Our task is to locate the strain along [001] under uniaxial stress that brings the band gap of Ge2Se3S (C2) to 1.74 eV, within 0.01 eV, by means of PBE calculations in the unnamed code. Only the settings -1.6, -0.8, 0, +0.8 and +1.6 % may be used for runs. Intermediate values are not accessible.

A first calculation at -0.8 % gives a value of 1.72 eV. The result lies below the target. To learn in which direction to move, we make a second run at +0.8 % and obtain 1.77 eV. A straight line through the last two runs reaches the target at about -0.16 %. The nearest available setting is 0 %, which gives 1.75 eV. This value is close enough to 1.74 eV, and the search is complete after three runs.